## Searching crystals that contain platinum for a crystal with the wanted maximum zone-centre phonon frequency without LO shift

Which of 11 crystals that contain platinum has a maximum zone-centre phonon frequency without LO shift of 112.38 cm⁻¹, to within 9.00 cm⁻¹? I answer it with PET-OMAD-S in UPET 0.3.1, one candidate after another. The mean atomic mass is known for all candidates, as listed below.

| candidate | structure | mean atomic mass (u) |
|---|---|---|
| LaPt | Cmcm | 167 |
| PdPtSiGe | Pm | 101 |
| Al3CuPt | P3m1 | 68 |
| GaAgPtRu | F-43m | 118 |
| LaZnPt2 | P4/mmm | 149 |
| CaZnGaPt | R3m | 93 |
| Ti3PtSi4 | Pm | 56 |
| Pt2RhTe6 | C2/m | 140 |
| AlAgPtRu | F-43m | 108 |
| Zn2Cd3Pt3 | Pmm2 | 132 |
| MgGaAgPt | F-43m | 99 |

Earlier results for crystals that contain platinum show that those with a higher mean atomic mass mostly have a lower maximum zone-centre phonon frequency without LO shift, and I use that to guide the choice.

For GaAgPtRu, the first candidate, the maximum zone-centre phonon frequency without LO shift comes out at 218.15 cm⁻¹. That is too high, so I take a crystal with a higher mean atomic mass next: LaZnPt2, whose mean atomic mass is 149 u. It gives 157.24 cm⁻¹. Too high, so I move to a higher mean atomic mass. LaPt has 167 u and comes out at 114.72 cm⁻¹. This lies within the tolerance, so the search ends with this crystal after three runs.